## Screening crystals that contain potassium by formation energy

Which of these 9 crystals that contain potassium reaches a formation energy of −3.20 eV/atom, to within 0.07 eV/atom? To find out, we run MACE-MPA-0 calculations in MACE, one crystal after another.

The table below lists the mean nearest-neighbour distance of each candidate, taken from earlier calculations.

| candidate | mean nearest-neighbour distance (Å) |
|---|---|
| K3I2Br (P-3m1) | 3.4872 |
| KLa2TaO6 (P4mm) | 2.2039 |
| KLaTi2O6 (Pmm2) | 2.0769 |
| K4Na4ICl3O2 (Amm2) | 2.4973 |
| KZr2BiO6 (P4/mmm) | 2.2486 |
| KScHf2O6 (C2/m) | 2.0730 |
| KLaPdO3 (C2/m) | 2.2225 |
| KFe2Hg9 (P6/mmm) | 2.9134 |
| KHf2BiO6 (P4/mmm) | 2.2219 |

In earlier results for crystals that contain potassium, the formation energy was mostly higher where the mean nearest-neighbour distance was larger. We use that to pick the next candidate. We start with KLaPdO3, which gives −2.12 eV/atom. That is too high, so we move to a crystal with a smaller mean nearest-neighbour distance: KScHf2O6, at 2.0730 Å. It gives −3.32 eV/atom. Going by a straight line through the last two points, the target should sit at a mean nearest-neighbour distance of about 2.0879 Å. The best match still available is KLaTi2O6, with 2.0769 Å. Its result is −3.20 eV/atom. This crystal meets the target within the tolerance. The search took three runs in total.